# Which biaxial strain in the (10-10) plane gives the volume per atom we want for WB2 (P6_3/mmc)

We want the biaxial strain in the (10-10) plane at which WB2 (P6_3/mmc) has a volume per atom of 9.03 Å³, to within 0.01 Å³. To find it we run PET-MAD-S 1.6 in UPET at several settings. Only -1, -0.5, 0, +0.5 and +1 % are available as settings for a run.

The first run, at +0.5 %, gives 9.18 Å³. The value so far is too high. Since stretching a crystal usually gives it more volume, the next setting to try is -0.5 %, which gives 9.05 Å³. The value moved toward the target but did not reach it, so we push on to -1 %. The result is 8.99 Å³. The search ends without a match. The target of 9.03 Å³ lies between the results for -1 % and -0.5 %, which are neighbouring settings, but neither result is within the tolerance. The closer one is -0.5 %, with 9.05 Å³. A straight line between the two results reaches the target at about -0.67 %.